At which uniaxial strain along x does the band gap of GaP (zinc blende) come to 0.89 eV, within 0.03 eV? This was determined from PBEsol calculations performed in the unnamed plane-wave code. Runs are available at -4.9, -2.15, -0.48 and 0 % and at no other settings.

The first run was performed at -2.15 % and gave 1.21 eV. The result lies above the target. To establish the trend, a second point was calculated at 0 %, giving 1.45 eV. From a linear estimate through the last two runs, the target should be reached at roughly -5.02 %. At -4.9 %, the closest accessible setting, the value was 0.89 eV. The result is within the tolerance, and no further runs were needed. In total the search took three runs.